For AlSb (wurtzite), the biaxial strain in the (11-20) plane is varied until the volume per atom comes within 0.040 Å³ of 29.535 Å³, with each setting calculated in VASP at the PBEsol level. The available settings are limited to -1, -0.5, 0, +0.5 and +1 %, and no runs are possible at other values.

At 0 %, a value of 29.319 Å³ is obtained in the first run. The value obtained so far is too low. Since stretching a crystal usually gives it more volume, the next run is made with +0.5 %, which gives 29.515 Å³. This result is accepted as within the tolerance, and the search is concluded.